## Search among crystals of space group P-6m2 that contain carbon for a target density

Target: density of 5.0 g/cm³, tolerance 0.3 g/cm³. Candidates: 14 crystals of space group P-6m2 that contain carbon. Method: PBEsol. Program: Quantum ESPRESSO 7.5. Calculations are made one candidate at a time. For guidance, the previously known mean atomic mass of each candidate is listed.

<table>
<tr><th>candidate</th><th>mean atomic mass (u)</th></tr>
<tr><td>Zr3Ta2C5</td><td>69.56</td></tr>
<tr><td>Li6SeC</td><td>16.58</td></tr>
<tr><td>Sr2Y2P2C</td><td>61.00</td></tr>
<tr><td>ZrWC2</td><td>74.77</td></tr>
<tr><td>TaNb2CN2</td><td>67.80</td></tr>
<tr><td>HfTaC2</td><td>95.87</td></tr>
<tr><td>AlAg2BC2</td><td>46.26</td></tr>
<tr><td>TiNb2CN2</td><td>45.62</td></tr>
<tr><td>Zr6AlSiC4</td><td>54.20</td></tr>
<tr><td>TiVC2</td><td>30.71</td></tr>
<tr><td>Ta2Nb3C5</td><td>70.07</td></tr>
<tr><td>Ti4AlGaC2</td><td>39.02</td></tr>
<tr><td>NbRu4MoC6</td><td>55.43</td></tr>
<tr><td>Al2CO</td><td>20.49</td></tr>
</table>

In earlier results for crystals of space group P-6m2 that contain carbon, crystals with a higher mean atomic mass mostly also had a higher density, and this is used to direct the search.

1. Starting with TiNb2CN2, the calculation yields a density of 7.2 g/cm³.
2. Since the value exceeds the target, the search moves to a lower mean atomic mass. TiVC2, at 30.71 u, gives 4.6 g/cm³.
3. Joining the last two results by a straight line gives a mean atomic mass of about 33.00 u for the target. The closest candidate left is Ti4AlGaC2, at 39.02 u, which yields 4.8 g/cm³.

This crystal is the one sought, and the search ends.